**Which of the crystals of space group Fm-3m that contain sulfur has the wanted mean nearest-neighbour distance**

This search looks among 12 crystals of space group Fm-3m that contain sulfur for one with a mean nearest-neighbour distance of 2.5858 Å, within 0.0200 Å. Candidates are calculated one by one with PET-OMat-S in UPET. The mean atomic mass is known for all candidates. It is listed below.

```
candidate  mean atomic mass (u)
Sr2FeSO6                  35.91
Ba2BiSbS6                 79.78
Zn3WS6                    57.23
Sr2CoWS6                  61.04
La2MnNiS6                 58.38
LaNi2PbS6                 65.59
WPb3S6                    99.78
FeCo8S8                   46.11
Mg2ScTaS6                 46.69
Ba2SbAsS6                 66.37
Co9S8                     46.29
Ba2TaBiS6                 85.70
```

Among crystals of space group Fm-3m that contain sulfur, a higher mean atomic mass mostly goes with a larger mean nearest-neighbour distance. This follows from earlier results and guides the search.

1. The first candidate is Ba2BiSbS6. Its mean nearest-neighbour distance comes out at 2.7541 Å.
2. The result is above the target. The next choice is Ba2SbAsS6, with a lower mean atomic mass of 66.37 u. It gives 2.6796 Å.
3. A straight line through the last two results puts the target at a mean atomic mass of about 49.49 u. Of the candidates left, Mg2ScTaS6 comes nearest, with 46.69 u. It gives 2.6069 Å.
4. Joining the last two results by a straight line points to a mean atomic mass near 40.98 u. Sr2FeSO6 is nearest among those left, with 35.91 u, and gives 1.9516 Å.
5. By a linear estimate, the target needs a mean atomic mass of about 46.34 u. Among the remaining crystals, Co9S8 is closest at 46.29 u. Its result is 2.1506 Å.

The search is complete, and it found nothing. Following the search rule, the wanted crystal should have a mean atomic mass from 46.29 u to 46.69 u. Not one of the untried candidates lies in this span. Over five runs, the closest value was 2.6069 Å, for Mg2ScTaS6.